We look for the biaxial strain in the (0001) plane at which the minimum direct gap of HfS2 (CdI2 type) equals 1.886 eV, allowing a tolerance of 0.008 eV. The answer comes from calculations with r2SCAN in Quantum ESPRESSO 7.5. All structures were first relaxed with PBE+D3(BJ). Only then were the listed properties calculated, with a different method. For this question, results exist at -1.5, 0, +1.5 and +3 % only.

We begin at 0 %, where the calculation gives 1.867 eV. The value is below the target. One run alone does not show the direction, so we try +3 % next and obtain 1.671 eV. Since the last step led away from the target, we try the other side, at −1.5 %, where the value is 1.886 eV. That result is close enough to the target of 1.886 eV, and no further runs are needed.